There are 13 crystals that contain selenium. We need one with a band gap of 1.560 eV within 0.090 eV. Each candidate is run separately with mBJ in VASP. Structures were not relaxed in these runs. They had been relaxed earlier with r2SCAN.

The mean atomic mass of each candidate is already known:

| candidate | structure | mean atomic mass (u) |
|---|---|---|
| GaInHgSe4 | I-4 | 100.1 |
| MgSe | R3m | 51.6 |
| Fe2Se3O9 | P6_3/m | 35.2 |
| HfSnTeSe2S | P1 | 102.5 |
| Sc4MnZnSe8 | F-43m | 66.6 |
| MgSc4ZnSe8 | F-43m | 64.4 |
| GaIn3Te2Se2 | F222 | 103.4 |
| InCuSe2 | P-4m2 | 84.1 |
| BiSbSeO2 | Cmmm | 88.3 |
| Mg2GaAgSe4 | I-42m | 67.8 |
| Al3CuAs2Se2 | P-4m2 | 56.5 |
| ZnPbSe2 | Pmn2_1 | 107.6 |
| SeO3 | R-3c | 31.7 |

Earlier results on crystals that contain selenium are used here. In that group, the band gap is mostly smaller where the mean atomic mass is higher.

MgSc4ZnSe8 is calculated first and gives 1.439 eV. Too low. Next is a crystal with a lower mean atomic mass: Al3CuAs2Se2, at 56.5 u. It gives 1.581 eV. This crystal fits the target 1.560 eV. The search ends here, after two runs.